At which biaxial strain in the (100) plane does the volume per atom of Al3Ga2P4N (Cm) reach 17.798 Å³, within 0.020 Å³? You answer this with PBEsol calculations in VASP. You can run the calculation only at -1.5, -1, -0.5 and 0 %.

At 0 %, the first calculation yields 17.902 Å³. The current value is too high. From physics we know that stretching a crystal usually gives it more volume, so -0.5 % is the sensible next choice. It yields 17.787 Å³. With this result the search is complete.